Aim of these runs: find the biaxial strain in the (001) plane at which the density of HfTi3Si2Ge2 (Pm) comes to 7.06 g/cm³ within 0.01 g/cm³. Method: PET-OMAD-S, program: UPET. Runs are possible at -2.25, -1.5, -0.75 and 0 % only, so I have to work with those points.

Run 1, at −2.25 %, gives 7.11 g/cm³.

Stretching a crystal usually lowers its density. With the current value too high, that points me to −0.75 %, and the run there gives 7.00 g/cm³.

From a straight line through the last two runs the target should lie at about −1.57 %. At −1.5 %, the closest I can use, I get 7.06 g/cm³.

That is within the tolerance, so I stop here after three runs.